Exercise: at which biaxial strain in the (10-10) plane does the mean nearest-neighbour distance of MgZn5O6 (R3) reach 1.9636 Å, within 0.0010 Å? Calculations with rigid-ion Morse in LAMMPS 22 Jul 2025 answer this. Runs are possible only at -3, -1.5, 0, +1.5 and +3 %.

The first run, at +3 %, gives 1.9777 Å. With the value too high and given that stretching a crystal usually moves its atoms apart, the search moves to 0 %. Result: 1.9629 Å. The result meets the target 1.9636 Å within the tolerance, so no further run is needed. By interpolating between runs, the value 1.9636 Å itself falls at about +0.14 %.